## The biaxial strain in the (110) plane at which AlBN2 (P-4m2) reaches the wanted shear modulus

We looked for the biaxial strain in the (110) plane that brings the shear modulus of AlBN2 (P-4m2) to 172.7 GPa, with a tolerance of 0.4 GPa, using PBEsol in Quantum ESPRESSO 7.5. Only the settings -2, -1, 0, +1 and +2 % were possible for the runs.

We started at 0 % and got 178.3 GPa. Since this is too high and we do not yet know which way the value changes, we also ran +2 %, which gives 172.5 GPa. We stopped here, since this result is within the tolerance. In total the search took two runs.